For SiC (zinc blende), the shear modulus should come to 99 GPa, within 6 GPa. Calculations with MACE-MPA-0+D3(BJ) in MACE 0.3.16 determine the share of Si replaced by Sn needed. Calculations are available only at the following settings: 0, 25, 50, 75 and 100 %.

We start at 25 % and obtain 115 GPa.

The value is above the target, but the direction is not yet known, so we try 75 %. This gives 66 GPa.

From the last two runs, a linear estimate gives about 41 %. The closest available setting, 50 %, yields 87 GPa.

Neither 25 % nor 50 % gives a result within the tolerance, although the target of 99 GPa falls between them and no setting lies in between. Of the two, 50 % comes closer, with 87 GPa. A straight line through both results meets the target at roughly 39 %.